Our goal was a volume per atom of 13.41 Å³, within 0.03 Å³, for SnPbO3 (cubic perovskite). The question was which pressure gave this, and we found out by calculation with r2SCAN in VASP. We restricted ourselves to 0, 2.5, 5 and 7.5 GPa, because no calculations could be carried out at any other setting.

We began with a run at 0 GPa, which gave 13.59 Å³. We were too high at this stage. Since pressure lowers the volume per atom, we moved to 5 GPa, on the side that should correct this. That run gave 13.23 Å³. A linear estimate from the last two runs put the target near 2.5 GPa. We used 2.5 GPa, the closest setting we could take, and obtained 13.40 Å³. That was close enough, and the search ended here.